Calculations with PET-OMat-S in UPET are used to identify which of 14 crystals of space group I-4m2 reaches a maximum zone-centre phonon frequency without LO shift of 422.06 cm⁻¹, within 20.00 cm⁻¹. The candidates are treated one at a time. The table below lists the candidates together with their volume per atom, as obtained in earlier calculations.

| candidate | volume per atom (Å³) |
|---|---|
| Ti4CS | 15.37 |
| GeSn3C2 | 20.39 |
| Be4CdSe3S2 | 18.18 |
| Zn4CdO5 | 13.22 |
| HfCoWSi2 | 15.11 |
| BaNbMnAs2 | 22.97 |
| GaB2PN2 | 9.74 |
| Nb4CN2 | 12.43 |
| Al2InAsN2 | 15.99 |
| CoNi2Pd | 12.01 |
| GaGeBiTe4 | 32.00 |
| SrLiGaP2 | 20.05 |
| GeSb2S4 | 23.49 |
| ErNbO4 | 14.91 |

The choice of candidates is guided by a trend seen in earlier results for crystals of space group I-4m2, in which a larger volume per atom is mostly accompanied by a lower maximum zone-centre phonon frequency without LO shift.

The first calculation, for Zn4CdO5, yields 507.21 cm⁻¹.

The result exceeds the target, and the search turns to a larger volume per atom. The choice is Ti4CS, at 15.37 Å³, which yields 663.38 cm⁻¹.

Contrary to expectation, Ti4CS lies further from the target. The volume per atom alone does not decide the outcome, and the search goes on. Since the value is too high, the next candidate should have a larger volume per atom. BaNbMnAs2, with 22.97 Å³, gives 245.50 cm⁻¹.

Linear estimation gives a volume per atom of about 19.76 Å³ for the target. Among the candidates left, SrLiGaP2 lies nearest at 20.05 Å³, and its result is 435.25 cm⁻¹.

SrLiGaP2 meets the target with 435.25 cm⁻¹, after four runs.